The aim here is to find the biaxial strain in the (110) plane at which BaTiO3 (P4mm) attains a volume per atom of 13.17 Å³, to within 0.03 Å³. The answer comes from calculations with r2SCAN, run in VASP. Within this study, a crystal can be computed at -0.8, 0, +0.8 and +1.6 % only.

The first run, at 0 %, gives 12.94 Å³. It is well established that stretching a crystal usually gives it more volume. As the current result was too low, the setting +1.6 % was the sensible next choice, and it returned 13.26 Å³. A straight line through the previous two results meets the target at approximately +1.15 %. Running at the nearest available setting, +0.8 %, gives 13.10 Å³. This search finds no suitable setting. The results for the neighbouring settings +0.8 % and +1.6 % enclose 13.17 Å³, though neither comes within the tolerance. The nearer result belongs to +0.8 %, at 13.10 Å³, and a linear interpolation between the pair meets the target at about +1.15 %.

The runs described above are gathered here in a single table, arranged in the order of their execution.

| strain (%) | volume per atom (Å³) |
|---|---|
| 0 | 12.94 |
| 1.6 | 13.26 |
| 0.8 | 13.10 |